The minimum optical phonon frequency of NiCl2 (R-3m) should reach 174.38 cm⁻¹ within 0.40 cm⁻¹. The biaxial strain in the (0001) plane is varied to find the point. Method: PET-OMat-S+D3(BJ), program: UPET. The choice is limited to -3, -2, -1 and 0 %. Runs at other settings are not possible.

The search starts at 0 %, which gives 168.98 cm⁻¹.

Run one was at an extreme setting. The value was below the target. Only one direction is left to search. −1 % was tried next. Result: 171.26 cm⁻¹.

A straight line through the last two runs reaches the target at about −2.4 %. The nearest available setting is −2 %. It gives 174.34 cm⁻¹.

The target was 174.38 cm⁻¹. This result is within the tolerance. No further runs are needed.

Each run from the steps above is listed here. The order is the order of the runs.

```
strain (%)  min. optical phonon at Γ (cm⁻¹)
0                                    168.98
−1                                   171.26
−2                                   174.34
```